I searched 14 crystals that contain aluminium for a band gap of 0.440 eV, allowing 0.080 eV. The calculations were made with PW91 in GPAW 26.7.0, one candidate after another. The calculations used crystal structures that had previously been relaxed with PBEsol.

Each candidate's mean atomic mass, known in advance, is given below:

```json
[
  {"candidate": "AlCuO2", "structure": "P6_3/mmc", "mean atomic mass (u)": 31},
  {"candidate": "Ti4AlN3", "structure": "P6_3/mmc", "mean atomic mass (u)": 33},
  {"candidate": "GaAlAs2", "structure": "R3m", "mean atomic mass (u)": 62},
  {"candidate": "Al3InCd2O8", "structure": "Cm", "mean atomic mass (u)": 39},
  {"candidate": "AlGaInAs3", "structure": "Imm2", "mean atomic mass (u)": 73},
  {"candidate": "Al2Ga4As5N", "structure": "Pm", "mean atomic mass (u)": 60},
  {"candidate": "AlGa7P8", "structure": "P3m1", "mean atomic mass (u)": 48},
  {"candidate": "ScAlCu2O4", "structure": "P312", "mean atomic mass (u)": 33},
  {"candidate": "Al2Ga3InSb6", "structure": "P31m", "mean atomic mass (u)": 92},
  {"candidate": "Al3Pd4Ge", "structure": "R3", "mean atomic mass (u)": 72},
  {"candidate": "AlInP2", "structure": "P-4m2", "mean atomic mass (u)": 51},
  {"candidate": "Al2InBSb2P2", "structure": "Pmm2", "mean atomic mass (u)": 61},
  {"candidate": "Zn3Al2GaIn3O12", "structure": "Cm", "mean atomic mass (u)": 41},
  {"candidate": "Al2SbP", "structure": "R3m", "mean atomic mass (u)": 52}
]
```

Earlier results for crystals that contain aluminium show that those with a higher mean atomic mass mostly have a smaller band gap. I used this to guide the choice of candidates.

1. Starting with AlInP2, I obtained a band gap of 1.655 eV.
2. That is too high, so I took a crystal with a higher mean atomic mass next: AlGaInAs3, with a mean atomic mass of 73 u. It gave 0.501 eV.

The search can stop here, as this crystal matches the target value, 0.440 eV.